**Matching a desired mean nearest-neighbour distance across crystals that contain indium**

Calculations with SIESTA 5.4.2 at the RPBE level are applied to 11 crystals that contain indium, one at a time, to find a crystal whose mean nearest-neighbour distance is 2.069 Å within 0.040 Å. The table below gives the mean atomic mass of each candidate, which is known beforehand.

| candidate | structure | mean atomic mass (u) |
|---|---|---|
| AlIn3N4 | Pmm2 | 53.4 |
| La2InRh2 | P4/mbm | 119.7 |
| Ba3In2Sb4 | C2/m | 125.4 |
| La2InBiO6 | P-6m2 | 69.8 |
| InCuAg | P3m1 | 95.4 |
| InCuAg2 | P3m1 | 98.5 |
| InNi2Sb | Pmn2_1 | 88.5 |
| Mg3In3Ge2 | Pm | 70.3 |
| Sr3In | Fm-3m | 94.4 |
| GaIn2As2P | P3m1 | 80.0 |
| MgIn2S4 | spinel | 54.6 |

Among crystals that contain indium, earlier results indicate that a higher mean atomic mass mostly goes together with a larger mean nearest-neighbour distance, which served as a guide in selecting the next candidate.

Beginning with GaIn2As2P, one obtains a mean nearest-neighbour distance of 2.572 Å. Because the last value is too high, MgIn2S4 is chosen next for its lower mean atomic mass of 54.6 u, yielding 2.579 Å. Against expectation, MgIn2S4 takes the search further from the target, showing that the mean atomic mass does not account for everything. As the result exceeds the target, the search turns to a crystal with a lower mean atomic mass, namely AlIn3N4 (53.4 u), and obtains 2.063 Å. This value matches the target of 2.069 Å within the tolerance, so this crystal is the one sought.